At which biaxial strain in the (001) plane does the volume per atom of Hg5Te3Se2 (C2) reach 34.87 Å³, within 0.06 Å³? We answer this with SevenNet-0 calculations in SevenNet. We can run the calculation only at -3, -1.5, 0, +1.5 and +3 %.

We start the search at 0 %, which gives 34.55 Å³. So far the value is too low. Given that stretching a crystal usually gives it more volume, the search turns to +3 %, where the calculation yields 35.09 Å³. A straight line through the two latest runs meets the target near +1.8 %. The closest setting on offer is +1.5 %. It returns 34.84 Å³. Here the result reaches the target of 34.87 Å³ within the tolerance, and the search ends.